Finding the strain along [001] under uniaxial stress at which Cd2WMoO8 (P2) reaches a chosen uniaxial stress

For Cd2WMoO8 (P2), the question is what strain along [001] under uniaxial stress gives a uniaxial stress of -1.42 GPa, within 0.30 GPa. Runs at different settings were calculated in VASP with PBE+rVV10L. Only a fixed set of settings is available for the runs, namely -2.4, -1.2, +1.2 and +2.4 %.

Starting at +2.4 %, the calculated value is 3.45 GPa. Because more stretching needs more tensile stress, and the value at this point is too high, it makes sense to move to +1.2 %. This run gave 1.77 GPa. From the last two runs, a straight line would reach the target near -1.1 %. Since the nearest available setting is -1.2 %, the next run uses it and gives -1.61 GPa. This is within the tolerance of the target, so the search ends here.

The following table gathers every run from this section, listed in the order they were made.

| strain (%) | uniaxial stress (GPa) |
|---|---|
| 2.4 | 3.45 |
| 1.2 | 1.77 |
| -1.2 | -1.61 |